The task for Sc3InN4 (C2/m) is to find the pressure that brings its lattice parameter b to 3.2363 Å, within 0.0020 Å, using PBE calculations in SIESTA. Of all possible settings, only 0, 1.5, 3, 4.5 and 6 GPa can be used in a run.

Starting point 0 GPa yields 3.2446 Å. Current result is too high, and pressure usually shortens the lattice parameters. That points to 3 GPa, which comes out at 3.2280 Å. From the last two runs, a linear estimate gives roughly 1.5 GPa. The closest setting that can be run is 1.5 GPa, and it yields 3.2361 Å. Close enough to 3.2363 Å. Done after three runs.